Here's the question. At what biaxial strain in the (100) plane does the volume per atom of Sc2ZrHf5N2 (Amm2) reach 18.567 Å³, within 0.040 Å³? We answer it with PBE calculations in CP2K 2026.2. Runs are possible at -2.25, -1.5, -0.75 and 0 %. That's the full list.

We start at 0 %. That gives 18.651 Å³. So far the value is too high. We know that stretching a crystal usually gives it more volume. So the next setting is −0.75 %. It gives 18.475 Å³. No setting hits the target. 18.567 Å³ falls between the results of −0.75 % and 0 %, which are neighbours. Both miss the tolerance. 0 % comes closest, at 18.651 Å³. Drawing a line between them, we would hit the target near −0.36 %.